For BaCu2S2 (I4/mmm), the strain along [100] under uniaxial stress is varied until the uniaxial stress comes to −2.6 GPa within 0.2 GPa. Runs use VASP with PBEsol. Each run must use one of the following settings: -2, -1, +1 and +2 %.

The first run, at −1 %, gives −1.2 GPa.

It is known that more stretching needs more tensile stress. As the value so far is too high, −2 % is chosen next and yields −2.5 GPa. With this result inside the tolerance, the search for −2.6 GPa is complete.